Finding the thickness of a film with (111) faces that gives Mg2Ge (antifluorite) a target band gap

At which thickness of a film with (111) faces does the band gap of Mg2Ge (antifluorite) reach 0.45 eV, within 0.02 eV? We answer this with PBEsol calculations in GPAW 26.7.0. The available settings are 7.3, 11, 14.7 and 18.4 Å, and no others can be used for a run.

We start at 14.7 Å and obtain 0.36 eV. That is too low, and from a single run we cannot tell which way to go. A second run at 7.3 Å gives 0.64 eV.

The target lies between the results at 7.3 Å and 14.7 Å, so we try 11 Å, which lies between them. It gives 0.46 eV. That is within the tolerance, and the search ends here.

For reference, all of these runs are collected here in the order they were carried out.

| thickness (Å) | band gap (eV) |
|---|---|
| 14.7 | 0.36 |
| 7.3 | 0.64 |
| 11 | 0.46 |